## Density of states near the Fermi level of Zr6NiTe2 (P-62m) as a function of biaxial strain in the (0001) plane

We search for the biaxial strain in the (0001) plane that brings the density of states near the Fermi level of Zr6NiTe2 (P-62m) to 0.73 states/eV per atom. The tolerance is 0.01 states/eV per atom. All runs use LDA in CP2K. Before these calculations, the structures had been relaxed with PBEsol. We can run at 0, +1.2, +2.4 and +3.6 %. No other settings are possible.

A run at +1.2 % comes first. It gives 0.63 states/eV per atom. The value is too low. With one point the direction is unclear. At +2.4 %, the second run gives 0.69 states/eV per atom.

Drawing a straight line through the last two results gives about +3.2 %. The nearest setting we can use is +3.6 %. There the value is 0.73 states/eV per atom. This result meets the target. The search stops after three runs.